We look for a shear modulus of 103 GPa, to within 4 GPa, among 15 crystals of space group Cm that contain carbon, calculating the candidates one by one with PET-OMat-S in UPET. For each candidate, the formation energy is available from previous calculations and is listed below.

| candidate | formation energy (eV/atom) |
|---|---|
| ZrHfSi8C10 | -0.131 |
| Hf3Nb3C2N4 | -1.231 |
| TiTa5C2N4 | -0.942 |
| Si4Ge3SnC2 | 0.274 |
| Si3Sn2C3 | 0.486 |
| Si2SnC3 | 0.207 |
| Ti3CrCN3 | -1.249 |
| Si6Ge3C | 0.192 |
| Ta2NbW3C6 | -0.215 |
| HfTaSi8C10 | -0.114 |
| Si3SnC2 | 0.550 |
| Si8Ge3C5 | 0.211 |
| Nb3VC2N2 | -0.651 |
| Nb4VC2N3 | -0.787 |
| Hf2SiC3 | 0.210 |

To choose the next candidate, we rely on a trend seen in earlier results for crystals of space group Cm that contain carbon: a higher formation energy mostly comes with a lower shear modulus.

We start with Si2SnC3, which gives 131 GPa. Too high, so we move to a higher formation energy and try Si3SnC2 (0.550 eV/atom). Its result is 84 GPa. The straight line through the last two results meets the target at a formation energy of about 0.411 eV/atom, so Si3Sn2C3, with 0.486 eV/atom, comes next. It gives 70 GPa. The result for Si3Sn2C3 moved away from the target, against the rule of thumb, so the formation energy is not all that counts. We carry on with the search. To bring the result up, we choose Hf2SiC3, whose formation energy is lower at 0.210 eV/atom. The calculation gives 102 GPa. This crystal meets the target of 103 GPa within the tolerance, which ends the search after four runs.